Search for a prescribed transverse speed of sound among crystals of space group Pm

PET-MAD-S 1.6 calculations in UPET 0.3.1, one candidate at a time, are used to find which of 10 crystals of space group Pm reaches a transverse speed of sound of 2.22 km/s within 0.09 km/s.

The mean atomic mass, already known, is listed for each candidate:

```
candidate	mean atomic mass (u)
Zr3TaSi3Ge	76
Y2GaBP4	48
Y2GaBAs4	70
Mg4Te2SeS	58
ZrHfTaSi	120
TaNbW2Si6Ge2	80
Ta8CN7	97
Bi4SeS3I4	127
Y2GaBSb4	93
Bi2Sb2Te5Se	138
```

For crystals of space group Pm, earlier results link a higher mean atomic mass mostly to a lower transverse speed of sound. This guides the selection. The calculation begins with Bi2Sb2Te5Se and yields 1.40 km/s. To raise the result, the next candidate has a lower mean atomic mass: ZrHfTaSi at 120 u, yielding 2.12 km/s. Since the value lies below the target, we turn to Ta8CN7, whose mean atomic mass is lower at 97 u. It gives 2.37 km/s. No untried candidate has a mean atomic mass between 97 u and 120 u, the interval implied by the results so far and by the rule guiding the search. The search therefore ends without a match. The closest result is 2.12 km/s, for ZrHfTaSi.